Finding the strain along [110] under uniaxial stress that gives V3Co (Pm-3n) a set volume per atom

The question is which strain along [110] under uniaxial stress brings the volume per atom of V3Co (Pm-3n) to 12.59 Å³, within 0.01 Å³. Each run uses PET-OMat-S in UPET. Runs can be made at 0, +1, +2 and +3 % and at no other settings.

Run one: +2 %, with 12.64 Å³. So far the result is too high, and stretching a crystal usually gives it more volume. The search therefore moves to +1 %: 12.59 Å³. The result lies within tolerance, and the search is complete after two runs.